At which strain along [001] under uniaxial stress does the c-axis product of resistivity and mean free path of NbH2 (fluorite) reach 8.5 ×10⁻¹⁶ Ω m², within 0.1 ×10⁻¹⁶ Ω m²? Calculations with r2SCAN in the unnamed plane-wave code are used to answer this. Calculations are available at -2.4, -1.2, +1.2 and +2.4 % and at no other settings.

The first run, at +1.2 %, gives 7.7 ×10⁻¹⁶ Ω m².
Too low as it stands, the result leaves open which direction to take, so a second calculation follows at -1.2 %. It yields 8.6 ×10⁻¹⁶ Ω m².
This lies within the tolerance of the target, and the search ends after two runs.